## Pressure required for a target density of SiO2 (Cc)

The pressure is sought at which SiO2 (Cc) has a density of 2.68 g/cm³ within 0.03 g/cm³. Each run is an r2SCAN calculation in VASP 6.6.1. Calculations are available only at 0, 3, 6 and 9 GPa.

The search begins at 0 GPa, giving 2.21 g/cm³. Because pressure raises the density, a value that is too low calls for a move to 3 GPa. That setting gives 2.48 g/cm³. A straight line through the last two runs reaches the target at about 5.2 GPa. The nearest available setting, 6 GPa, gives 2.66 g/cm³. The result is within the tolerance, so the search stops here, after three runs.